At which strain along [0001] under uniaxial stress does the uniaxial stress of Cu2TeSe (P-6m2) reach −1.0 GPa, within 0.1 GPa? Calculations with PBE in the unnamed code answer this. Calculations are available only at the following settings: -1.6, -0.8, +0.8 and +1.6 %.

A first calculation at +1.6 % yields 0.7 GPa.
The value so far is too high. Since more stretching needs more tensile stress, the next run moves to +0.8 %, which gives 0.4 GPa.
The last step did not go far enough. At −0.8 % the result is −0.5 GPa.
The last two runs, joined by a straight line, point to about −1.69 %. The run at −1.6 %, the nearest setting, gives −1.0 GPa.
Here the result meets the tolerance, and the search ends.

Each run mentioned so far appears in the table below, listed in the order of calculation.

| strain (%) | uniaxial stress (GPa) |
|---|---|
| 1.6 | 0.7 |
| 0.8 | 0.4 |
| −0.8 | −0.5 |
| −1.6 | −1.0 |